This section concerns the strain along [111] under uniaxial stress needed for the uniaxial stress of TaZn2 (cubic Laves) to reach 1.1 GPa, within a tolerance of 0.2 GPa. I ran PBE calculations in GPAW 26.7.0 at successive settings. Calculations can be carried out only at the following settings: -1, -0.5, +0.5 and +1 %.

I started the search at −1 %, which gave −2.4 GPa. Given that more stretching needs more tensile stress, and that the value so far was too low, the appropriate next setting was +0.5 %. At this setting I found 1.2 GPa. This is close enough to 1.1 GPa to fall within the tolerance, so no further runs were needed.